Question: which of these 14 crystals that contain titanium reaches a formation energy of −0.4690 eV/atom, within 0.0600 eV/atom? I answer it by calculating candidates one by one with PBE in CP2K 2026.2. From earlier calculations, the candidates have the following volumes per atom.

| candidate | structure | volume per atom (Å³) |
|---|---|---|
| ZrHfTi2Si6Ge2 | C2 | 15.8 |
| Ti3NbAl6Ni2 | P2/m | 15.0 |
| Ba2ZrTiO6 | P4/mmm | 14.2 |
| TiW5 | Cmmm | 16.0 |
| Ti2MoSiC2 | P-6m2 | 12.0 |
| Ti4Ag3Ir | P4/mmm | 16.9 |
| Ti2TaNi3Ge3 | Amm2 | 14.2 |
| TiMoN2 | P4/mmm | 9.9 |
| HfTi2V2N5 | R3m | 9.7 |
| TiNbGa6 | C2/m | 16.1 |
| HfTiV2Si4 | Pm | 14.7 |
| Ti3VSi4 | Pm | 14.5 |
| Ti3CoSi8 | Pm-3m | 16.5 |
| TiV2W | Heusler | 14.9 |

In earlier results for crystals that contain titanium, the formation energy is mostly higher when the volume per atom is larger. This tells me which candidate to try.

First I calculate HfTiV2Si4: −0.5854 eV/atom. Since that falls short, I pick Ti3NbAl6Ni2, with the larger volume per atom of 15.0 Å³. Its result is −0.4427 eV/atom. This crystal meets the requirement, and the search ends.